To find which of 10 crystals of space group Amm2 comes within 0.200 g/cm³ of a density of 2.359 g/cm³, I ran PBE in VASP for one candidate at a time. The table gives the known mean atomic mass of each candidate.

```
candidate   mean atomic mass (u)
Ba2TiSnO6                     54
CaSnSeO2                      54
Al12CuRu                      35
MnFeCoPd                      69
Cs2LiSbI6                    116
NaLaTi2S6                     45
Ti2Nb3C2N3                    44
La3ScO6                       56
Mg14ZnIn                      33
BaHf2PbO6                     80
```

In earlier results for crystals of space group Amm2, the density was mostly higher where the mean atomic mass was higher. I took this as the guide for the search.

The search begins with NaLaTi2S6, whose density is 3.402 g/cm³. Above the target. Mg14ZnIn has a lower mean atomic mass, 33 u, and gives 2.423 g/cm³. This crystal is the one being sought, so the search ends after two runs.